I had 10 crystals with the cubic perovskite structure and wanted one with an effective electron mass of 0.34 mₑ, give or take 0.01 mₑ. Using PBE in GPAW 26.7.0, I calculated the effective electron mass for one candidate after another. The atomic positions and cells had been relaxed with PBEsol before I ran these calculations. Before choosing, it helps to look at the minimum direct gap of the candidates, which earlier calculations have already supplied. The table below gathers them.

```json
[
  {"candidate": "CsSnF3", "minimum direct gap (eV)": 1.43},
  {"candidate": "CsCdF3", "minimum direct gap (eV)": 4.58},
  {"candidate": "MgSnO3", "minimum direct gap (eV)": 2.11},
  {"candidate": "SrSnO3", "minimum direct gap (eV)": 2.28},
  {"candidate": "CsCaF3", "minimum direct gap (eV)": 7.31},
  {"candidate": "SnPbO3", "minimum direct gap (eV)": 2.60},
  {"candidate": "CsSrF3", "minimum direct gap (eV)": 6.47},
  {"candidate": "YAlO3", "minimum direct gap (eV)": 3.48},
  {"candidate": "CsPbF3", "minimum direct gap (eV)": 2.66},
  {"candidate": "CaSnO3", "minimum direct gap (eV)": 2.81}
]
```

Among crystals with the cubic perovskite structure, earlier results suggest that a larger minimum direct gap mostly goes with a larger effective electron mass. That gave me a way to choose.

1. First up is CsCaF3, with an effective electron mass of 0.45 mₑ.
2. Since the value is too high, I chose CsCdF3, with a minimum direct gap of 4.58 eV, which is smaller. The result is 0.41 mₑ.
3. The value is too high, so the next candidate has a smaller minimum direct gap: YAlO3, at 3.48 eV, giving 0.46 mₑ.
4. That step with YAlO3 took me further from the target, which shows that the minimum direct gap is not everything. The search goes on. Since the value is too high, I chose CsSnF3, with a minimum direct gap of 1.43 eV, which is smaller. The result is 0.34 mₑ.

This is the crystal I was looking for, and the search ends after four runs.